# Density of AlGa7As5P3 (Cm) as a function of strain along [001] under uniaxial stress

AlGa7As5P3 (Cm): the strain along [001] under uniaxial stress that gives a density of 4.553 g/cm³ within 0.008 g/cm³ is sought. Each run uses PBE in VASP 6.6.1. The grid of settings is fixed at -3, -1.5, 0, +1.5 and +3 %, so every run has to use one of these.

Run 1: 0 %, result 4.513 g/cm³. Current result: too low. Because stretching a crystal usually lowers its density, -1.5 % is the setting to try next. The run gives 4.551 g/cm³. This is within tolerance of the target, so the search ends.